# Screening crystals that contain oxygen for a target minimum direct gap

Among 11 crystals that contain oxygen, one with a minimum direct gap of 2.32 eV, within 0.08 eV, is sought. Each candidate gets its own PBE calculation in CP2K.

The candidates, with formation energy as known from earlier calculations:

```
candidate           formation energy (eV/atom)
Lu2O3 (P-3m1)                          -3.4638
LaTaO4 (R-3m)                          -3.0377
La2YScO6 (P3m1)                        -3.3069
Ta3VO10 (P-4)                          -2.7416
AlBiO3 (I4/mcm)                        -1.9077
CaCrO4 (I4_1/amd)                      -2.3766
LaYSc2O6 (P-3m1)                       -3.4717
YGa3O6 (R3)                            -2.1684
Mg4ZrSiO8 (C2/m)                       -2.6696
Zr2InTlO6 (Amm2)                       -2.2790
ScNbPb2O6 (P4/mmm)                     -2.2630
```

Guide for the choice: in earlier results for crystals that contain oxygen, formation energy and minimum direct gap mostly move in opposite directions, a higher formation energy with a smaller minimum direct gap. The search begins with LaYSc2O6, whose minimum direct gap is 3.20 eV. The value lies above the target. A higher formation energy is called for, and Ta3VO10, at -2.7416 eV/atom, gives 2.24 eV. Found after two runs: this crystal is within the tolerance of the target value.